This section looks for the biaxial strain in its plane at which the mean nearest-neighbour distance of GeSb2Se4 (single layer) is 2.7946 Å, within 0.0010 Å. All runs use rev-vdW-DF2 in VASP. The accessible settings are limited to -1.6, -0.8, 0, +0.8 and +1.6 %, and no intermediate values can be run.

Starting at +1.6 %, the result is 2.7982 Å. Physically, stretching a crystal usually moves its atoms apart. The value so far being too high, the next run uses +0.8 % and produces 2.7914 Å. Between the neighbouring settings +0.8 % and +1.6 % lies the target of 2.7946 Å, but neither result is within the tolerance. The nearest result belongs to +0.8 %, at 2.7914 Å. Interpolating linearly between the two gives about +1.18 % as the point where the target would be reached.